### Which of the crystals that contain aluminium meets the minimum direct gap requirement

This memo describes a search among 11 crystals that contain aluminium for a crystal whose minimum direct gap is 3.7 eV, within 0.2 eV. Each candidate is calculated in turn with HSE06@PBE in GPAW. The structures used here come from an earlier relaxation with PBE. For each candidate, the mean atomic mass is already known and is given in the following table.

```
candidate      structure  mean atomic mass (u)
Al6SbAs5            P3m1                  54.9
Zn2Al3GaO8            Cm                  29.2
AlInAsP             Pmm2                  61.9
TaNbAl2Pb4O12     I4/mmm                  67.4
Al3InAs2P2          Pmm2                  50.9
GaAlN2               R3m                  31.2
MgAl4CdO8          F-43m                  26.6
Al2SiO5              P-1                  20.3
Al3GaP2N2             Pm                  30.1
NbAlO4              C2/m                  30.6
BaZrAl2O6          I-42m                  37.9
```

Among crystals that contain aluminium, a higher mean atomic mass has mostly gone together with a smaller minimum direct gap in earlier results, and the search uses this to choose the next candidate.

The first candidate is Zn2Al3GaO8, and its minimum direct gap comes out at 4.1 eV.

The result is above the target. We therefore move to a crystal with a higher mean atomic mass, namely GaAlN2 (31.2 u), which gives 3.8 eV.

That value is close enough to 3.7 eV, so this crystal is the one sought, found after two runs.